The aim here is to find the pressure at which Ge2SnAs (Pmm2) has a density of 6.82 g/cm³ to within 0.04 g/cm³. We address this with PBEsol in GPAW. Runs are available at 0, 2, 4 and 8 GPa and at no other settings.

Beginning at 0 GPa, we find 6.75 g/cm³. The value so far is too low. Since pressure raises the density, the next run moved to 4 GPa, which gave 7.09 g/cm³. The target lies between the results at 0 GPa and 4 GPa, so we ran next at 2 GPa, between the two. It gives 6.93 g/cm³. We could not find a setting within the tolerance of the target. The neighbouring settings 0 GPa and 2 GPa give results on either side of 6.82 g/cm³, and 0 GPa is the closer one at 6.75 g/cm³. A linear estimate between them reaches the target near 0.8 GPa.

We list the complete sequence of runs below, from first to last.

```
pressure (GPa)  density (g/cm³)
0                          6.75
4                          7.09
2                          6.93
```